Selecting from crystals of two elements by maximum zone-centre phonon frequency without LO shift

The candidates are 13 crystals of two elements. The goal is a maximum zone-centre phonon frequency without LO shift of 400.0 cm⁻¹, within 20.0 cm⁻¹. Each candidate is calculated separately with RPBE in SIESTA. The table below gives the known mean nearest-neighbour distance of each candidate. The values are taken from earlier calculations.

```
candidate    structure  mean nearest-neighbour distance (Å)
Al2Co           I4/mmm                                 2.52
CaHg5           P6/mmm                                 3.05
NiSi2         fluorite                                 2.38
IrO2            rutile                                 1.99
Al3Cu             C2/m                                 2.71
VF2             rutile                                 2.13
AlP        zinc blende                                 2.40
CoF2            rutile                                 2.07
Al2Co        CdI2 type                                 2.49
LiAu         NiAs type                                 2.69
SiC             P6_3mc                                 1.91
NbC          rock salt                                 2.25
LiHf2           I4/mmm                                 3.06
```

In earlier results for crystals of two elements, the mean nearest-neighbour distance and the maximum zone-centre phonon frequency without LO shift mostly move in opposite directions. Candidates with a larger mean nearest-neighbour distance are therefore expected to have a lower maximum zone-centre phonon frequency without LO shift. This guides the choice.

The search begins with CoF2, which gives a maximum zone-centre phonon frequency without LO shift of 436.0 cm⁻¹. The target is lower than this result. The next choice is VF2, whose mean nearest-neighbour distance is larger, at 2.13 Å. It gives 423.2 cm⁻¹. The value is too high. NbC is calculated next, because its mean nearest-neighbour distance of 2.25 Å is larger. The result is 512.4 cm⁻¹. For NbC, the value went the wrong way. The mean nearest-neighbour distance alone does not determine the result. The search goes on. Since the value is too high, the next crystal needs a larger mean nearest-neighbour distance. Al2Co (CdI2 type) has a mean nearest-neighbour distance of 2.49 Å. Its calculated value is 382.1 cm⁻¹. The sought crystal has been found. No further candidates are checked.